Among 12 crystals with the rock-salt structure, one with a bulk modulus of 122.08 GPa, within 6.00 GPa, is sought. The bulk modulus is calculated for one candidate after another with MACE-MPA-0 in MACE.

Values of the volume per atom, obtained in earlier calculations, are given for each candidate in the following table.

| candidate | volume per atom (Å³) |
|---|---|
| NaCl | 23.3 |
| BaS | 33.8 |
| TiGe | 17.0 |
| SiC | 8.5 |
| GeC | 11.0 |
| InTe | 31.2 |
| YBi | 32.0 |
| AlTe | 25.4 |
| CsH | 32.0 |
| EuS | 25.1 |
| CdO | 13.6 |
| GdS | 22.2 |

The choice is guided by earlier results for crystals with the rock-salt structure, in which those with a larger volume per atom mostly have a lower bulk modulus. The search starts with CsH, giving 15.10 GPa. This is too low, so a crystal with a smaller volume per atom is taken next: TiGe, with 17.0 Å³. It gives 128.04 GPa. The target value of 122.08 GPa is reached with this crystal, after two runs in total.